To establish the biaxial strain in the (0001) plane at which the electronic permittivity of PbI2 (CdI2 type) equaled 6.32 to within 0.01, a series of PBE+D3(BJ) calculations was run in VASP 6.6.1. Only the settings -3.6, -2.4, -1.2 and 0 % were available for the calculations.

We started at 0 % and obtained 6.27. Since the opening run at an outermost setting fell short of the target, the search continued on the one remaining side, with -2.4 %, which yielded 6.37. A straight line through the last two runs reached the target at about -1.2 %. The nearest available setting, -1.2 %, gave 6.32. With this value within the tolerance, the search ended.